Task: find the biaxial strain in the (001) plane that gave Sc3InN4 (Pm-3m) a minimum optical phonon frequency of 128 cm⁻¹, to within 1 cm⁻¹. The calculations were done with PBE in VASP. Only -2.4, -1.6, -0.8 and 0 % were open to calculation, so the answer had to be chosen from among these values.

We began at −0.8 % and obtained 153 cm⁻¹. As the first value was too high and its trend unknown, a second run was made at −2.4 %, which gave 128 cm⁻¹. This was within the tolerance of the target, and the search ended after two runs.